Crystals that contain zirconium with a target effective electron mass: a computational search

To identify which of 13 crystals that contain zirconium has an effective electron mass of 0.654 mₑ within 0.050 mₑ, we compute the effective electron mass of individual candidates sequentially with r2SCAN+D3(BJ)-ATM in the unnamed plane-wave code. Previously calculated values of the minimum direct gap are available for all candidates and are reported in the table that follows.

| candidate | structure | minimum direct gap (eV) |
|---|---|---|
| ZrSn3S8 | R-3m | 1.1 |
| Zr4HfO10 | Immm | 4.0 |
| ZrGeO4 | P2/c | 4.3 |
| Zr3HfO8 | C222 | 4.6 |
| Ba3Zr2S7 | I4/mmm | 1.1 |
| ZrHf2TiO8 | R3m | 2.4 |
| ZrSi2GeO8 | Pm | 2.1 |
| ZrPtSe2S2 | P2/m | 0.9 |
| ZrHf3Se3S5 | Cm | 1.0 |
| Zr2AuIrSn2 | R3m | 1.6 |
| SrCaZr2O6 | Cmmm | 3.9 |
| BaZrAl2O6 | R32 | 3.5 |
| ZrHf2Si4SnO16 | Immm | 2.8 |

The choice of the next candidate is informed by earlier results for crystals that contain zirconium, in which the effective electron mass tends to be larger where the minimum direct gap is larger. The search starts with ZrHf3Se3S5, which gives 0.589 mₑ. The value lies below the target. The next candidate, ZrSn3S8, has a larger minimum direct gap of 1.1 eV and gives 0.440 mₑ. For ZrSn3S8, the value departed from the target against expectation, so the minimum direct gap alone does not determine the outcome. The search proceeds nonetheless. With the result too low, Zr2AuIrSn2 is selected for its larger minimum direct gap (1.6 eV). Its calculated value is 0.630 mₑ. Accordingly, this is the crystal in question, and the search ends here.